Finding a wanted band gap among crystals that contain gallium

Among 8 crystals that contain gallium, we look for a band gap of 0.81 eV, with a tolerance of 0.03 eV. The band gap is calculated with LDA in PySCF, one crystal after another. The structures used here come from an earlier relaxation with PBE.

Below, each candidate is shown with its mean atomic mass, which is known beforehand.

<table>
<tr><th>candidate</th><th>structure</th><th>mean atomic mass (u)</th></tr>
<tr><td>GaIn3N4</td><td>P6_3mc</td><td>58.8</td></tr>
<tr><td>GaInP2</td><td>P-4m2</td><td>61.6</td></tr>
<tr><td>AlGaBi2</td><td>P3m1</td><td>128.7</td></tr>
<tr><td>YScGaN3</td><td>P3m1</td><td>40.9</td></tr>
<tr><td>LiGaO2</td><td>P3m1</td><td>27.2</td></tr>
<tr><td>Ga2In2SbN3</td><td>Amm2</td><td>66.6</td></tr>
<tr><td>ScGaSb2Te5Se</td><td>Pm</td><td>107.5</td></tr>
<tr><td>Ga3InP4</td><td>P-43m</td><td>56.0</td></tr>
</table>

Among crystals that contain gallium, a higher mean atomic mass has in earlier results mostly gone with a smaller band gap, and we use this to pick the next candidate.

1. For ScGaSb2Te5Se, the first candidate, the band gap is 0.29 eV.
2. This is too low, so we go to a crystal with a lower mean atomic mass: Ga3InP4, whose mean atomic mass is 56.0 u. It gives 0.80 eV.

This crystal meets the target of 0.81 eV, so the search stops after two runs.